Which of 12 crystals that contain bismuth has a refractive index of 3.20, within 0.03? We calculate the refractive index with r2SCAN in the unnamed code, one candidate at a time.

From earlier calculations, the candidates have the following values of minimum direct gap.

```
candidate          minimum direct gap (eV)
BiBrO (Pnma)                          3.31
SrBiSbO6 (P312)                       2.48
KBiTe2 (R-3m)                         1.63
B3BiO6 (C2)                           4.96
Ba2TaBiO6 (R-3)                       2.94
LiBiO3 (R-3)                          1.95
AgBiO2 (P6_3/mmc)                     1.96
SrBiAsO6 (P312)                       2.34
RbBiF6 (R-3)                          3.95
NbBiO4 (P-1)                          3.06
TaNbBi2O8 (P2)                        2.71
Ca2ScBiO6 (R-3)                       3.04
```

For crystals that contain bismuth, a larger minimum direct gap has mostly gone together with a lower refractive index in earlier results, and this helps us decide which candidate to try. The first candidate is RbBiF6, with a refractive index of 1.49. The value lies below the target. We therefore choose a crystal with a smaller minimum direct gap, namely KBiTe2 (1.63 eV), which gives 3.19. This crystal is the one we were looking for, so the search ends after two runs.